**Which of the crystals of four elements had the wanted elastic constant C11**

The goal was to find, among 13 crystals of four elements, a crystal with an elastic constant C11 of 136 GPa, give or take 20 GPa. Candidates were calculated one by one with PET-OMAD-S in UPET.

The table below shows the volume per atom for every candidate, taken from earlier calculations.

```
candidate    structure  volume per atom (Å³)
YSc2InN4        I4/mmm                 12.36
GaInAsP3          P3m1                 22.44
CdCu2SiSe4         I-4                 22.00
Ta4NbWC6          P3m1                 10.84
GeSnTeS            R3m                 25.15
Al4SbPS3         P-6m2                 20.38
Zn2Hg2TeS3        P3m1                 24.03
TaWCN             P31m                 10.52
ScAgSeS            R3m                 19.75
InBSbN             R3m                 17.01
Zn3Cd3TeS5        P3m1                 23.34
HfTiVN3          P-3m1                  9.70
AlGa2In3As6       P31m                 25.49
```

Among crystals of four elements, a larger volume per atom had mostly gone together with a lower elastic constant C11 in earlier results. The search made use of this. The search began with InBSbN, which gave 174 GPa. That was too high, so the next candidate had a larger volume per atom: ScAgSeS, with 19.75 Å³. It gave 128 GPa. The match was close enough to 136 GPa, and the search among the crystals ended with this one.